## Matching a wanted Fermi velocity within crystals that contain cadmium

I wanted to find, among 9 crystals that contain cadmium, one with a Fermi velocity of 7.14 ×10⁵ m/s give or take 0.30 ×10⁵ m/s. Each candidate was calculated in turn with LDA in GPAW 26.7.0. The crystal structures come from a prior r2SCAN relaxation. These are the candidates and their mean atomic mass, which I already had.

| candidate | structure | mean atomic mass (u) |
|---|---|---|
| CdSiN2 | R-3m | 42.1 |
| CdO | rock salt | 64.2 |
| CdGeN2 | R-3m | 53.3 |
| CdSiTeC | R3m | 70.0 |
| CaCdAu2 | Heusler | 136.6 |
| Cd2TeS | P4/mmm | 96.1 |
| CdPtTeSe | P4/mmm | 128.5 |
| CdCoO2 | P4/mmm | 50.8 |
| CdSe | rock salt | 95.7 |

I chose the next candidate using a trend from earlier results: for crystals that contain cadmium, a higher mean atomic mass mostly means a higher Fermi velocity.

For CdSe, my first candidate, the Fermi velocity is 4.16 ×10⁵ m/s. The value is too low, so CdPtTeSe is tried next for its higher mean atomic mass of 128.5 u. It gives 8.74 ×10⁵ m/s. With the value too high, the next candidate is Cd2TeS, with a lower mean atomic mass (96.1 u). It yields 4.80 ×10⁵ m/s. So the search ends without a result this time. Given what I've computed and the rule I followed, a mean atomic mass between 96.1 u and 128.5 u is what I'd need, but there's no untried candidate left in that range. The value that came closest was that of CdPtTeSe, 8.74 ×10⁵ m/s, and that was after three runs.